**Picking a crystal by its ionisation energy: a look at films that contain nitrogen**

Out of 9 films that contain nitrogen, which one comes to an ionisation energy of 5.598 eV, within 0.030 eV? We check the candidates one after another with PBEsol in VASP 6.6.1. From previous calculations, the candidates have these values of band gap:

| candidate | crystal structure | film | band gap (eV) |
|---|---|---|---|
| MgGeN2(100) | Pna2_1 | 13.8 Å | 1.4 |
| Sr3GaN3(0001) | P6_3/m | 8.1 Å | 0.7 |
| MgSnN2(11-20) | R3m | 6.8 Å | 0.4 |
| Mg2BeSi3N6(110) | – | 10 Å, Be at the surface | 2.7 |
| CsCSN(100) | Pnma | 11.9 Å | 4.3 |
| Sc5Al5In10As4N16(010) | – | 8 Å, As at the surface | 1.0 |
| AlGa2P2N(11-20) | P3m1 | 5.5 Å | 0.5 |
| AlGaB2N4(010) | Cm | 4.2 Å | 1.5 |
| B2AsN(010) | C2/m | 6.6 Å | 0.4 |

Past results for films that contain nitrogen point the way, since a larger band gap in these crystals has mostly come with a higher ionisation energy. First up is Sr3GaN3(0001), and its ionisation energy is 3.505 eV. The result is below the target, so we turn to a crystal with a larger band gap, namely CsCSN(100) (4.3 eV), which gives 5.592 eV. This crystal fits the target of 5.598 eV, and the search ends here.